The task is to find a crystal among 12 crystals of space group R3m that contain silicon whose elastic constant C33 is 199.4 GPa. A deviation of 20.0 GPa is allowed. We calculate one candidate after another with PET-OMat-S in UPET.

Earlier calculations give the mean nearest-neighbour distance of every candidate. These values are listed below.

| candidate | mean nearest-neighbour distance (Å) |
|---|---|
| CoPdRu2Si8 | 2.3916 |
| HfTiSi | 2.5173 |
| Li2MgSiGe2 | 2.5554 |
| Si3Ge3PbC | 2.1995 |
| TiVSi | 2.4387 |
| ZnSiN2 | 1.7923 |
| Si3GeSn4 | 2.5857 |
| CaMgSi2Ge2 | 2.6240 |
| Si4GeC5 | 1.9014 |
| TaSi4C5 | 1.9217 |
| HfSi3Ge2C2 | 2.1433 |
| ZrVSiC | 2.2580 |

Earlier data on crystals of space group R3m that contain silicon help here. In these, the elastic constant C33 is mostly lower where the mean nearest-neighbour distance is larger. This tells us which candidate to try.

CaMgSi2Ge2 is calculated first. Its elastic constant C33 is 88.6 GPa.

Too low. We move to a smaller mean nearest-neighbour distance and choose CoPdRu2Si8 (2.3916 Å). The result is 209.4 GPa.

This crystal meets the tolerance. The search ends after two runs.